The question is which of 9 crystals of space group P3m1 has a maximum zone-centre phonon frequency without LO shift within 20.0 cm⁻¹ of 581.1 cm⁻¹. Calculations with MACE-MPA-0 in MACE are made for one candidate after another.

The table below lists the bulk modulus for each candidate. The values come from earlier calculations.

```
candidate    bulk modulus (GPa)
Mg2Zn3CdTe6               39.82
Al3NiIrRu                208.10
TiTa2Co8Mo               200.09
ZrNbWC3                  334.07
AlGa2As2N                 82.74
Si3Ge2Sn2C3              103.27
CaZn2AsP                  59.84
NbAlCO                   158.05
Al3CoAg2                 101.99
```

For crystals of space group P3m1, earlier results link bulk modulus and maximum zone-centre phonon frequency without LO shift. Those with a higher bulk modulus mostly have a higher maximum zone-centre phonon frequency without LO shift. This relation guides the choice.

The first candidate, AlGa2As2N, gives 551.7 cm⁻¹.

Since the result is too low, Al3CoAg2 is chosen next for its higher bulk modulus of 101.99 GPa. It yields 292.5 cm⁻¹.

The rule of thumb fails for Al3CoAg2, whose result moved away from the target. The bulk modulus does not determine everything. Being below the target, this calls for a candidate with a higher bulk modulus. Al3NiIrRu, at 208.10 GPa, gives 322.9 cm⁻¹.

A result that is too low calls for a higher bulk modulus. The candidate ZrNbWC3 has 334.07 GPa. It yields 588.5 cm⁻¹.

With this result, the target of 581.1 cm⁻¹ is met within the tolerance. The crystal sought has thus been found.